## Tuning the density of TiO (P-62m) by share of Ti replaced by Zr

At which share of Ti replaced by Zr does the density of TiO (P-62m) reach 6.0 g/cm³, within 0.1 g/cm³? MACE-MPA-0 calculations in MACE are used to find out. Calculations are available only at 0, 16.7, 50, 83.3 and 100 %.

A first calculation at 16.7 % returns 5.5 g/cm³.

The value is below the target. To see the direction of change, the next run is at 0 %, which gives 5.1 g/cm³.

The last two runs, joined by a straight line, point to about 38 %. At 50 %, the nearest setting available, the result is 6.0 g/cm³.

The tolerance is met, and the search concludes.